The task is to find the biaxial strain in the (100) plane at which the mean nearest-neighbour distance of GaInAsP (Pmm2) reaches 2.440 Å, within 0.001 Å. We answer this with PET-MAD-S 1.6+D3(BJ) calculations in UPET 0.3.1. In this workflow the setting can take the values -1, -0.5, 0, +0.5 and +1 % and nothing in between.

A first run at 0 % yields 2.445 Å. The next run uses −1 %. It was chosen because the value so far is too high and because stretching a crystal usually moves its atoms apart. The result is 2.435 Å. Fitting a straight line to the last two runs places the target at about −0.50 %. We take −0.5 %, the nearest available setting, which yields 2.440 Å. This meets the target within the tolerance, and the search is complete after three runs.